# Locating the pressure at which Mn2FeSnC (P4/mmm) reaches a set mean nearest-neighbour distance

We want the pressure at which Mn2FeSnC (P4/mmm) has a mean nearest-neighbour distance of 2.0781 Å, to within 0.0010 Å. The runs use SevenNet-0 in SevenNet 0.13.0. The available settings are 0, 2, 4 and 8 GPa. There are no runs at any other setting.

Starting point: 0 GPa, which gives 2.1043 Å.

The value so far is too high. Since pressure usually brings the atoms closer together, the next setting to try is 2 GPa, on the side that this points to. It gives 2.0975 Å.

A linear estimate from the last two runs gives about 7.7 GPa. The closest available setting is 8 GPa, and it gives 2.0782 Å.

Inside the tolerance. The search finishes after three runs.